Using GFN1-xTB in tblite, we look for the share of Al replaced by Ga that brings the density of Al2AsP (R3m) to 3.418 g/cm³, with a tolerance of 0.060 g/cm³. The available settings are limited to 0, 25, 50, 75 and 100 %.

The first run, at 0 %, gives 3.093 g/cm³. The value from the first run, made at one end of the range of settings, is too low. The remaining candidates all lie on one side of it. Taking 50 % next, we get 3.789 g/cm³. Drawing a straight line through the last two results, we expect the target near 23 %. We take the closest available setting, 25 %, and get 3.450 g/cm³. That is within the tolerance, so the search ends here.

To close this part, the table below shows each of the runs in turn, in the order they were made.

| share replaced (%) | density (g/cm³) |
|---|---|
| 0 | 3.093 |
| 50 | 3.789 |
| 25 | 3.450 |